**On the pressure at which TaNbN2 (P2/m) attains a set volume per atom**

At which pressure does the volume per atom of TaNbN2 (P2/m) come to 10.148 Å³, within 0.020 Å³? Calculations with PET-OMAD-S, run in UPET 0.3.1, are used to answer this. The available settings are limited to 0, 3, 6 and 12 GPa.

First, 3 GPa is tried, giving 10.402 Å³. The value so far is too high. Since pressure lowers the volume per atom, 12 GPa was run next. It gave 10.143 Å³. This is within the tolerance of the target, and the search ends.